Finding the share of Zr replaced by Nb at which ZrB2 (P6/mmm) reaches a target lattice parameter c

Target: a lattice parameter c of 3.5118 Å for ZrB2 (P6/mmm), within 0.0090 Å. Setting to vary: share of Zr replaced by Nb. Each value is calculated with PET-MAD-S 1.6 in UPET 0.3.1. The setting is limited to a fixed set. It can take 0, 25, 50, 75 and 100 %, and nothing in between.

The first run is at 75 %. It gives 3.4276 Å. Too low. With one point the direction is unclear. A second run at 25 % gives 3.5127 Å.

The result lies within the tolerance, so the search is over. To hit 3.5118 Å exactly, the setting would be about 25.5 %. This is an interpolation between the runs.